A target linear thermal expansion coefficient at 300 K among crystals of space group I4/mmm

The question is which of 11 crystals of space group I4/mmm has a linear thermal expansion coefficient at 300 K of 11 ×10⁻⁶/K. A tolerance of 1 ×10⁻⁶/K is allowed. Each candidate is calculated one at a time with PBEsol in VASP.

The bulk moduli below are taken from earlier calculations, one per candidate.

```
candidate	bulk modulus (GPa)
Al3W2	163.34
LaRu2P2	124.78
TaAl3	139.25
ScCo2Si2	171.34
VAl3	127.62
LaFe2P2	134.89
Zr2TiC3	238.69
NbAl3	133.87
LuRu2Si2	172.52
La2Bi	53.06
CaPd2P2	127.85
```

We limit the rule to crystals of space group I4/mmm. For these, earlier results show that a higher bulk modulus mostly means a smaller linear thermal expansion coefficient at 300 K. The next candidate is chosen accordingly. The first calculation is for TaAl3. It yields 9 ×10⁻⁶/K. The value is too low. We choose LaRu2P2, whose bulk modulus is lower, at 124.78 GPa. It returns 7 ×10⁻⁶/K. This result of LaRu2P2 runs against the guide. So the bulk modulus is not the only thing that counts. We go on with the search. A candidate with a lower bulk modulus should bring the value up. The next one is La2Bi, whose bulk modulus is 53.06 GPa, and it gives 11 ×10⁻⁶/K. This crystal meets the target of 11 ×10⁻⁶/K. The search stops here.